Among 11 crystals of three elements, a crystal with a longitudinal speed of sound of 6.36 km/s, within 0.10 km/s, was sought. The longitudinal speed of sound was calculated for one candidate at a time with PBEsol in VASP.

Each candidate is listed below with its mean atomic mass, which was available before the search.

\begin{tabular}{lrr}
\hline
candidate & structure & mean atomic mass (u) \\
\hline
La3YS4 & Pm-3m & 79 \\
CaHgF4 & P4/nmm & 53 \\
Al2AsP & R-3m & 40 \\
YAuPb & half-Heusler & 164 \\
NiPd2Sn & P4/mmm & 98 \\
Ba2PCl & R-3m & 85 \\
MgZn2Se3 & P3m1 & 65 \\
Na2AlIn & F-43m & 47 \\
NbAlC2 & P4/mmm & 36 \\
YPt3B & R-3m & 137 \\
In4Sb3P & P-4m2 & 107 \\
\hline
\end{tabular}

Within crystals of three elements, earlier results link a higher mean atomic mass to a lower longitudinal speed of sound in most cases. The candidates were chosen on this basis.

1. For Na2AlIn, the first candidate, the calculated longitudinal speed of sound is 3.90 km/s.
2. To raise the result, a candidate with a lower mean atomic mass was selected: NbAlC2, with 36 u. It gives 9.05 km/s.
3. A straight line through the last two points reaches the target at a mean atomic mass of about 42 u. Among the candidates not yet calculated, Al2AsP (40 u) is closest and yields 6.48 km/s.

The search ended without a match. From the results obtained and the selection rule, the target crystal is expected to have a mean atomic mass between 40 u and 47 u, but none of the untried candidates falls in this interval. The closest value was obtained for Al2AsP, at 6.48 km/s.